Selecting from gallium-doped crystals that contain boron by substitution energy

Target: a substitution energy of 2.32 eV, within 0.10 eV. Candidates: 14 gallium-doped crystals that contain boron. Method: PET-OMat-S in UPET, one candidate per run.

Known values of distance to the site's neighbours from earlier calculations:

```
candidate  crystal structure                      defect  mean distance to neighbours (Å)
ScB2                  P6/mmm  Ga-doped, cell of 24 atoms                            2.018
CaPtB2O6                 R-3  Ga-doped, cell of 40 atoms                            2.022
FeNiB2                  Amm2  Ga-doped, cell of 24 atoms                            2.296
NbB                     Cmcm  Ga-doped, cell of 28 atoms                            2.134
AlBSb2                   R3m  Ga-doped, cell of 28 atoms                            2.608
NaPt3B                P6/mmm  Ga-doped, cell of 30 atoms                            2.426
Mo3B2                 P4/mbm  Ga-doped, cell of 30 atoms                            2.155
InAg2BSe4                I-4  Ga-doped, cell of 32 atoms                            2.491
BaGeB2O6                 R-3  Ga-doped, cell of 70 atoms                            2.007
MnB2                  P6/mmm  Ga-doped, cell of 24 atoms                            1.972
YB6                    Pm-3m  Ga-doped, cell of 28 atoms                            2.016
BAs              zinc blende  Ga-doped, cell of 32 atoms                            2.337
B2PN                     R3m  Ga-doped, cell of 52 atoms                            1.874
Mo5SiB2               I4/mcm  Ga-doped, cell of 32 atoms                            2.647
```

This trend holds for gallium-doped crystals that contain boron in earlier results: a larger distance to the site's neighbours mostly means a lower substitution energy. It guides the next choice.

We start with Ga-doped CaPtB2O6. It gives -2.78 eV. Below the target, the search moves to a smaller distance to the site's neighbours and takes Ga-doped B2PN (1.874 Å). This gives 4.28 eV. A straight line through the last two results puts the target at a distance to the site's neighbours of about 1.915 Å. Of the remaining candidates, Ga-doped MnB2 comes nearest, at 1.972 Å. It gives 3.37 eV. Too high, so a crystal with a larger distance to the site's neighbours is tried: Ga-doped YB6, at 2.016 Å, which gives 3.28 eV. This is too high, so a crystal with a larger distance to the site's neighbours is next: Ga-doped ScB2, with 2.018 Å. It gives 2.37 eV. The tolerance is met. The search is complete after five runs.